## A survey of crystals of space group P3m1 for a chosen minimum direct gap

Which of 12 crystals of space group P3m1 has a minimum direct gap of 3.400 eV, within 0.100 eV? To find out, the minimum direct gap is calculated for one candidate at a time with GLLB-SC in GPAW 26.7.0. It should be kept in mind that the geometries come from a prior relaxation with PBE. Below, the candidates are listed together with their mean atomic mass, which is already known.

\begin{tabular}{lr}
\hline
candidate & mean atomic mass (u) \\
\hline
Mg3Te2Se & 67.85 \\
SiSn & 73.40 \\
MgZn2Cd3S6 & 57.05 \\
In2Ag4BrCl5 & 76.52 \\
Mg3HgS4 & 50.22 \\
ZnSiN2 & 30.37 \\
Zn4SeS3 & 54.58 \\
Sc3Al2BN6 & 23.64 \\
Cd3SeS2 & 80.05 \\
Si5GeC6 & 23.76 \\
SnPb2SeS2 & 112.70 \\
SiGe5 & 65.21 \\
\hline
\end{tabular}

The choice of candidates is guided by what earlier results show for crystals of space group P3m1, namely that those with a higher mean atomic mass mostly have a smaller minimum direct gap.

The first candidate is Mg3Te2Se, and its minimum direct gap comes out as 3.776 eV.

Since the value lies above the target, we turn to a crystal with a higher mean atomic mass, namely In2Ag4BrCl5 with 76.52 u, and obtain 3.411 eV.

This crystal is therefore the one the search was looking for.